At what biaxial strain in the (001) plane does the density of GaSb (zinc blende) reach 5.64 g/cm³, within 0.01 g/cm³? Calculations with PBEsol in VASP were used to find out. Calculations are available only at the following settings: -2, -1, 0, +1 and +2 %.

The first run, at 0 %, gives 5.57 g/cm³. The value so far is too low. Since stretching a crystal usually lowers its density, the next setting to try is -2 %, which gives 5.70 g/cm³.

A straight-line estimate through the last two runs lands at about -1.1 %. Since -1 % is the nearest available setting, that was run next, giving 5.63 g/cm³. This is within the tolerance of the target, so the search stops here after three runs.